Our task is to find, among 11 crystals that contain bismuth, a crystal whose band gap is 0.907 eV, within 0.040 eV. We use optB86b-vdW in VASP and calculate one candidate after another. A different method, r2SCAN+D3(BJ), was used earlier to relax the crystal structures. The mean atomic mass is already known for every candidate. Here it is:

\begin{tabular}{lr}
\hline
candidate & mean atomic mass (u) \\
\hline
Bi3SbTe2Se4 (Cm) & 132 \\
InBi3S6 (R3m) & 93 \\
BiSb3Te2Se4 (Cm) & 115 \\
BiSbTeSe2 (Cm) & 123 \\
Bi2TeSe2 (R3m) & 141 \\
BiBrO (P4/nmm) & 102 \\
BiSbTe3 (R3m) & 143 \\
BiSbS3 (C2/m) & 85 \\
BiSb2AsS6 (Cm) & 72 \\
SiGeBi2Cl2 (Pmm2) & 98 \\
PtBi2 (P31m) & 204 \\
\hline
\end{tabular}

Earlier results for crystals that contain bismuth show that those with a higher mean atomic mass mostly have a smaller band gap. We use this to guide our choice.

We start with BiSbTeSe2. Its band gap comes out as 0.382 eV. Since the result is too low, the next candidate should have a lower mean atomic mass. We take InBi3S6 (93 u) and get 0.881 eV. With 0.881 eV for InBi3S6, we have reached the target of 0.907 eV, after two runs.